Searching among crystals of space group I4/mmm for a target density of states near the Fermi level

The question here is which of 11 crystals of space group I4/mmm has a density of states near the Fermi level of 0.28 states/eV per atom, within 0.01 states/eV per atom. The density of states near the Fermi level is calculated for one candidate at a time with SCAN in VASP. The crystal structures had been relaxed beforehand with r2SCAN. The mean atomic mass is already known for every candidate and is listed below.

```
candidate  mean atomic mass (u)
LuGa2Ni2                   86.4
LaSi2                      65.0
Sr2VO4                     41.5
In3Te2S                   105.3
LaC2                       54.3
Hf2MoSi6                   69.0
LaGe2                      94.7
Zr4CrC2N3                  48.3
LuOs2Si2                  122.3
Hf2Si3N5                   51.1
Zr2Ag                      96.8
```

As earlier results for crystals of space group I4/mmm show, those with a higher mean atomic mass tend to have a higher density of states near the Fermi level, which serves as a guide in choosing candidates.

The first candidate is LaGe2, with a density of states near the Fermi level of 0.42 states/eV per atom. Next comes Hf2MoSi6, chosen for its lower mean atomic mass of 69.0 u because the last result was too high, and it yields 0.32 states/eV per atom. The last two results, joined by a straight line, point to a mean atomic mass of about 58.7 u. With 54.3 u, LaC2 comes closest of the remaining candidates. Its result is 0.32 states/eV per atom. Since the value is too high, a crystal with a lower mean atomic mass is chosen next. This is Zr4CrC2N3, with 48.3 u, and it gives 0.27 states/eV per atom. The tolerance is satisfied, which identifies this crystal as the one the search was looking for.